## Matching a target in-plane stress in C (diamond) through the biaxial strain in the (001) plane

At what biaxial strain in the (001) plane does C (diamond) get an in-plane stress of 17.9 GPa, within 2.0 GPa? Calculations with LCBOP in LAMMPS answer that. As for the grid, it covers -2.4, -1.2, +1.2 and +2.4 % and nothing in between, since no other settings could be run.

The first run, at +1.2 %, gives 13.1 GPa. Here the physics helps: more stretching needs more tensile stress. With the current value too low, the search moves to +2.4 %, giving 24.4 GPa. Since +1.2 % and +2.4 % are adjacent settings and their results straddle 17.9 GPa without either landing within tolerance, there is nothing more to try. The nearest is +1.2 %, giving 13.1 GPa. Drawing a straight line between the two gives about +1.7 %.